Young's modulus of WN2 (P-6m2) as a function of share of N replaced by P

The aim is to find the share of N replaced by P at which the Young's modulus of WN2 (P-6m2) reaches 489 GPa, within 40 GPa. This is determined by calculations with PBEsol in the unnamed code. Calculations are available only at the following settings: 0, 25, 50, 75 and 100 %.

Starting at 25 %, the value obtained is 414 GPa. Being below the target, this result calls for a second run to show the direction of change. At 75 %, the value is 241 GPa. Fitting a straight line to the two most recent runs gives an estimate of about 3 %. The nearest setting that can be used is 0 %, where the result is 595 GPa. The workflow reports no setting within the tolerance. The target of 489 GPa falls between the results for the adjacent settings 0 % and 25 %. The smaller deviation occurs at 25 %, which gives 414 GPa, and a straight-line interpolation between the two results reaches the target at about 15 %.